# Finding the right basal-plane product of resistivity and mean free path among crystals that contain carbon

The aim here is to find, among 15 crystals that contain carbon, one with a basal-plane product of resistivity and mean free path of 8.59 ×10⁻¹⁶ Ω m² to within 0.20 ×10⁻¹⁶ Ω m². Each candidate is calculated in turn using PBEsol in VASP.

Each candidate's volume per atom has been calculated before, and the values are gathered here.

| candidate | volume per atom (Å³) |
|---|---|
| Ti2C (CdI2 type) | 12.949 |
| HfTiCO (P4/mmm) | 10.702 |
| Zr2TaC3 (P-3m1) | 12.079 |
| TiTaC2 (P4/mmm) | 10.483 |
| Sc2C (CdI2 type) | 17.590 |
| Ti2AlC (R-3m) | 13.697 |
| ZrHfCN (R3m) | 12.043 |
| TiTa2CN2 (P-6m2) | 10.543 |
| Ti2VCN2 (P3m1) | 9.161 |
| CrWCN (P3m1) | 9.167 |
| TaW2CN2 (P3m1) | 10.391 |
| YC2 (I4/mmm) | 13.463 |
| HfCrC (P3m1) | 12.539 |
| AlWCO (P3m1) | 11.553 |
| AlWC2 (P-6m2) | 11.470 |

Earlier work on crystals that contain carbon suggests a helpful rule for them: where the volume per atom is larger, the basal-plane product of resistivity and mean free path is mostly larger as well. This guides the choice. We begin with Sc2C, whose basal-plane product of resistivity and mean free path comes out as 11.84 ×10⁻¹⁶ Ω m². Since the result is above the target, the next candidate should have a smaller volume per atom. We pick Ti2AlC (13.697 Å³), which gives 12.88 ×10⁻¹⁶ Ω m². Contrary to expectation, Ti2AlC takes us further from the target. The volume per atom is evidently not the whole story, and the search continues. With the result above the target, we try Ti2VCN2, whose volume per atom of 9.161 Å³ is smaller. Its result is 8.70 ×10⁻¹⁶ Ω m². This is the crystal we were looking for, so the search stops here.